The question is this. Which of 11 crystals of space group P-3m1 that contain sulfur has a minimum direct gap of 1.61 eV, within 0.04 eV? The minimum direct gap is calculated for one candidate at a time, with r2SCAN+rVV10 in VASP.

Earlier calculations give the mean nearest-neighbour distance for every candidate. The following table lists them.

```
candidate,mean nearest-neighbour distance (Å)
GeAs4Te6S,2.8268
MoSeS,2.4485
In2Ge2S5,2.6050
CaAg2S2,2.6694
BS,1.8231
ZrPtSe2S2,2.5390
HfPtSe2S2,2.5248
GaInS2,2.4301
TiSnS4,2.4977
ZrHfS4,2.5515
Zr2As2S,2.6389
```

Earlier results suggest a rule that holds for crystals of space group P-3m1 that contain sulfur. Where the mean nearest-neighbour distance is larger, the minimum direct gap is mostly smaller. We follow this rule in choosing candidates. We begin with ZrPtSe2S2. The result is 0.96 eV. The result lies below the target. We therefore turn to a crystal with a smaller mean nearest-neighbour distance: MoSeS, at 2.4485 Å. Its value is 1.62 eV. The search is complete after two runs. This is the crystal sought.